Tuning the band gap of GaAlN2 (P4/mmm) through the strain along [001] under uniaxial stress

The task is to find the strain along [001] under uniaxial stress at which GaAlN2 (P4/mmm) has a band gap of 1.74 eV, within 0.01 eV. Calculations with r2SCAN, run in VASP, provide the answer. The available runs cover -3, -2, -1 and 0 % and nothing in between.

At 0 %, the first calculation yields 1.71 eV. With the first run at an extreme setting already falling short, the search can move in one direction only. It continues with -1 % and obtains 1.74 eV. The value meets the target of 1.74 eV within the tolerance. The search is complete after two runs.